Calculations with PBE in VASP were used to find the thickness of a film with (001) faces at which MgC2 (I4/mmm) attains a band gap of 3.2 eV, within 0.1 eV. Calculations can be performed only at the following settings: 5.6, 8.4, 11.3 and 14.1 Å.

A first run was made at 14.1 Å and gave 2.2 eV. Since the first run, at the outermost setting, gave too low a value, only one direction was left open. Accordingly, 8.4 Å was examined next, and 2.7 eV was obtained. The last step went in the right direction but not far enough, so the next run was made further on, at 5.6 Å. It gave 3.2 eV. The target of 3.2 eV was thus met within the tolerance, and no further runs were made.